At which biaxial strain in the (111) plane does the volume per atom of ZnCu (CsCl type) reach 12.46 Å³, within 0.03 Å³? Calculations with PBEsol in the unnamed code answer this. The available settings are limited to -1, 0, +1 and +2 %.

The search starts at +2 %, with a result of 12.67 Å³.

So far the result is too high, and because stretching a crystal usually gives it more volume, the search moves to +1 %: 12.48 Å³. This is within the tolerance. The search is complete after two runs.